Using PBEsol in GPAW, calculate the effective hole mass of 13 crystals that contain sulfur one by one until one comes to 0.671 mₑ within 0.020 mₑ. Structures were relaxed beforehand with rev-vdW-DF2. Band gap for each candidate, from earlier calculations:

```
candidate   structure  band gap (eV)
WS2               R3m            1.0
Ge3SnSe2S2         Pm            0.7
GeSnS2             Cc            1.0
Sn4SeS3            Pm            0.6
GeSnSeS            Pm            0.7
Pb4TeSe2S          Pm            0.3
GeBi3SbS7        P3m1            0.5
Ge7SnSe6S2         Pm            0.6
Ga4TeSe2S          Cm            0.4
GaSBr            Pmmn            1.4
HfPtSe2S2          Pm            0.5
Ge3SnSe3S          Pm            0.6
Ge3PbSe3S          Pm            0.6
```

Earlier results for crystals that contain sulfur show that those with a larger band gap mostly have a larger effective hole mass. Used this to choose the next candidate.

Began with GeSnS2 and got 0.412 mₑ. Going to a larger band gap because the value is too low: GaSBr, band gap 1.4 eV, result 0.655 mₑ. This crystal meets the target of 0.671 mₑ. Search ended after two runs.